**Finding the strain along [010] under uniaxial stress that gives Si2Ge (Cm) a wanted uniaxial stress**

Using PBEsol in the unnamed plane-wave code, the uniaxial stress of Si2Ge (Cm) is calculated at several values of the strain along [010] under uniaxial stress until it comes to −3.05 GPa, within 0.30 GPa. The calculations are limited to -2, -1, +1 and +2 %, and no other settings are possible.

Starting at +1 %, the value comes out as 1.47 GPa. Current value: too high. Because more stretching needs more tensile stress, the search moves toward −1 %. Result: −1.52 GPa. A straight line through the last two runs reaches the target at about −2.0 %. The nearest available setting is −2 %, which gives −3.12 GPa. Since this lies within the tolerance, the setting is accepted and the search ends.